# Screening films that contain tellurium by ionisation energy

Among 12 films that contain tellurium, we want one whose ionisation energy is 5.76 eV, within 0.04 eV. The ionisation energy is calculated for each candidate in turn, with PBE+D3 in GPAW. We did not relax the structures in this step. That had already been done with PBEsol. For each candidate, the band gap from earlier calculations is listed below.

```
candidate          crystal structure                     film  band gap (eV)
Zn2TeSe(11-20)                  P3m1                    4.1 Å            2.7
Cd3TeSeS(010)                     Cm                    8.7 Å            1.5
CdTe(110)                zinc blende                   13.8 Å            1.3
Zn2TeS(11-20)                   P3m1                    8.1 Å            2.0
TeO2(001)                   P4_32_12                    9.3 Å            2.4
Zn3TeSe2(110)                      –  12 Å, Te at the surface            1.5
MgTe(10-10)                   P6_3mc                   11.8 Å            1.9
KAlTe2(101)                   I4/mcm                    8.0 Å            2.0
Cd2SnTeSe2(11-20)              P-3m1                    4.2 Å            1.4
GeTe2O6(010)                  P2_1/c                    6.9 Å            2.7
BiSbTe2Se(010)                    Cm                    6.4 Å            0.2
HgZnTe2(11-20)                  P3m1                    8.9 Å            1.4
```

Within films that contain tellurium, the ionisation energy is mostly higher when the band gap is larger, based on earlier results. We lean on that here.

1. Starting with Cd2SnTeSe2(11-20), we get an ionisation energy of 5.25 eV.
2. The result is below target, so a larger band gap is called for. Zn2TeS(11-20) has 2.0 eV and comes out at 5.46 eV.
3. We fell short, so the next pick has a larger band gap. That is TeO2(001), with 2.4 eV, giving 5.26 eV.
4. TeO2(001) moved us further from the target, contrary to the rule of thumb. So band gap alone does not decide it, and we continue. We fell short, so the next pick has a larger band gap. That is Zn2TeSe(11-20), with 2.7 eV, giving 5.75 eV.

That matches the target of 5.76 eV, and the search ends with this crystal.